The question is at which biaxial strain in the (001) plane the in-plane stress of AlIn6Sb3As4 (Imm2) reaches −0.368 GPa, within 0.070 GPa. Calculations with LDA in VASP answer it. The available runs are limited to -1, -0.5, +0.5 and +1 %.

The search starts at −1 %. This gives −0.750 GPa. So far the value is too low. It is known that more stretching needs more tensile stress. The search therefore moves to −0.5 %, which gives −0.366 GPa. This lies close enough to the target of −0.368 GPa. The search stops after two runs. By interpolation between the runs, −0.368 GPa itself would lie at about −0.503 %.